Question: at what pressure is the lattice parameter c of ZrHfN2 (P3m1) equal to 21.6108 Å, within 0.0200 Å? Method: PBEsol calculations with VASP 6.6.1. The choice is limited to 0, 3, 6 and 12 GPa, the only settings at which runs can be made.

The first run, at 0 GPa, gives 21.6548 Å. Because pressure usually shortens the lattice parameters, a value that is too high points to 6 GPa. That run gives 21.5083 Å. From the last two runs, a linear estimate puts the target at about 1.8 GPa. At 3 GPa, the nearest available setting, the result is 21.5796 Å. The target 21.6108 Å falls between the results of the neighbouring settings 0 GPa and 3 GPa. Both are outside the tolerance, so no setting succeeds. The nearest is 3 GPa with 21.5796 Å, and a line through both results crosses the target at roughly 1.8 GPa.